We determine the strain along [001] under uniaxial stress at which the mean nearest-neighbour distance of FeCu2GeS4 (I-42m) reaches 2.2972 Å, within 0.0004 Å, using PBE calculations in the unnamed plane-wave code. Calculations are available only at -1.6, -0.8, 0, +0.8 and +1.6 %.

We begin at 0 %, which gives 2.2997 Å. It is known that stretching a crystal usually moves its atoms apart. As the result was too high, the search moved to -1.6 % and obtained 2.2955 Å.

A straight line through the last two runs reaches the target at about -0.95 %. The nearest available setting, -0.8 %, gives 2.2975 Å. This result lies within the tolerance, which ends the search after three runs.